A target density of states near the Fermi level of 0.812 states/eV per atom, with a tolerance of 0.008 states/eV per atom, is set for HfVSi (P4/nmm). The required thickness of a film with (100) faces is located by calculations with r2SCAN in GPAW. Calculations can be carried out at 3.6, 5.4, 7.2 and 9.1 Å and at no other settings.

The first run, at 9.1 Å, gives 0.790 states/eV per atom. The first run was made at one end of the available settings, and its value was too low. Only settings on one side remain, so 7.2 Å was run next. It gave 0.809 states/eV per atom. The tolerance is met, and the search is concluded after two runs.